Question: at which thickness of a film with (100) faces does the work function of TiW2 (Fmmm) reach 3.64 eV, within 0.02 eV? Answered by calculations with PBE in VASP. The calculations can be done at 4.8, 6.3, 7.9 and 9.5 Å and at no other settings.

Starting at 6.3 Å, the result is 3.88 eV. Above target. To find the direction, a second run at 7.9 Å: 3.99 eV. That step went the wrong way. At 4.8 Å the result is 3.63 eV. That meets the target 3.64 eV within tolerance. Search stopped after three runs.